Matching a wanted ionisation energy within films that contain selenium

Out of 14 films that contain selenium, we want the one with an ionisation energy of 5.1 eV, within 0.1 eV. Candidates are calculated in turn with LDA, using SIESTA 5.4.2. The atoms sit where a prior r2SCAN relaxation put them. The table shows the band gap of every candidate, taken from earlier calculations.

```
candidate	crystal structure	film	band gap (eV)
Pb4TeSeS2(100)	C2/m	7.0 Å	0.42
IrSnSe(100)	P2_1/c	11.8 Å	0.18
GeSnSeS(11-20)	R3m	8.0 Å	0.88
Li3AlGa2Se3S3(010)	Cm	11.0 Å	2.05
ZnCd4Te4Se(11-20)	R3m	4.5 Å	2.15
Zn2CdHg3Se3S3(10-10)	P31m	12.4 Å	1.13
ZnCdSeS(010)	Pmc2_1	21.1 Å	1.24
Ga2SeS(110)	Pmn2_1	10.4 Å	1.42
Mg2SeS(110)	P4/mmm	8.0 Å	2.12
Cd2Pb3Se5(010)	C2/m	12.0 Å	0.89
Mg3HgSe2S2(11-20)	P3m1	6.2 Å	2.20
Sc2GeTe3Se(010)	Imm2	11.6 Å	0.41
Pb2TeSe(110)	P4mm	9.5 Å	0.62
CdHgSeS(11-20)	P3m1	4.2 Å	2.03
```

We can use what is known for films that contain selenium. In earlier results, those with a larger band gap mostly had a higher ionisation energy, so that is how we pick.

1. First up is Pb4TeSeS2(100), which gives 5.3 eV.
2. That is too high, so the next pick has a smaller band gap: IrSnSe(100), at 0.18 eV. It gives 4.4 eV.
3. Drawing a line through the last two points, the target sits near a band gap of 0.37 eV. Sc2GeTe3Se(010) comes closest with 0.41 eV and gives 4.8 eV.

So here is where the search ends. Going by the results so far and the rule we searched with, the crystal we want should have a band gap between 0.41 eV and 0.42 eV. None of the untried candidates falls in that window. The closest we got was Pb4TeSeS2(100), at 5.3 eV.